### Tuning the mean nearest-neighbour distance of K3InCl6 (Fm-3m) through the pressure

The question was what pressure brings the mean nearest-neighbour distance of K3InCl6 (Fm-3m) to 2.738 Å, give or take 0.005 Å. I searched for the answer with r2SCAN in VASP. Runs are possible only at 0, 1.5, 3 and 4.5 GPa.

I began with 1.5 GPa, which gave 2.772 Å.

The value so far was too high. Since pressure usually brings the atoms closer together, I knew which side to go to, and the next run at 3 GPa gave 2.739 Å.

This meets the target of 2.738 Å within the tolerance, and I ended the search after two runs.